I searched 9 crystals that contain nitrogen for one with a shear modulus of 384.98 GPa, allowing 7.00 GPa either way. The shear modulus of each candidate came from a separate vdW-DF-cx calculation in SIESTA 5.4.2.

Previous calculations provide the formation energy of all candidates, as follows:

| candidate | structure | formation energy (eV/atom) |
|---|---|---|
| HfMoN2 | P-6m2 | −1.2531 |
| BN | wurtzite | −1.6046 |
| ZnGeN2 | R3m | −0.3372 |
| Si3N4 | Fd-3m | −1.3044 |
| Sc2AlGaN4 | P4/mmm | −1.5673 |
| HfWN2 | P-6m2 | −1.1942 |
| Al2PN | R3m | −0.7821 |
| Sc2AlInN4 | P4/mmm | −1.4784 |
| InB3N4 | P-43m | −0.5602 |

Earlier results for crystals that contain nitrogen show that those with a higher formation energy mostly have a lower shear modulus. That gives a sensible way to choose which candidate to try.

For the first run I took Al2PN, and the result is 47.79 GPa. That is too low, so the next candidate should have a lower formation energy: BN, with a formation energy of −1.6046 eV/atom. It gives 383.25 GPa. This is close enough to the target of 384.98 GPa, so the search ends here, after two runs.